**Choice of a crystal among crystals of space group P-62m by minimum direct gap**

The task is to find, among 8 crystals of space group P-62m, one with a minimum direct gap of 2.762 eV within 0.300 eV. Candidates are calculated one by one with PBE0@PBE in GPAW. The geometries used here had been relaxed with PBE. The mean atomic mass of each candidate is already known:

\begin{tabular}{lr}
\hline
candidate & mean atomic mass (u) \\
\hline
Mg4PI5 & 76.3 \\
CaBPF10 & 20.9 \\
NaO & 19.5 \\
PbBPF10 & 33.8 \\
BaBPF10 & 28.4 \\
Mg4PCl5 & 30.5 \\
SrBPF10 & 24.6 \\
NaSrP & 47.2 \\
\hline
\end{tabular}

Among crystals of space group P-62m, a higher mean atomic mass has mostly gone with a smaller minimum direct gap in earlier results, and the search uses this as a guide.

First comes PbBPF10. Its minimum direct gap is 9.029 eV. Too high, so the search moves to a higher mean atomic mass. The choice is Mg4PI5, with 76.3 u, which gives 2.857 eV. This is the crystal that was looked for, and the search stops here.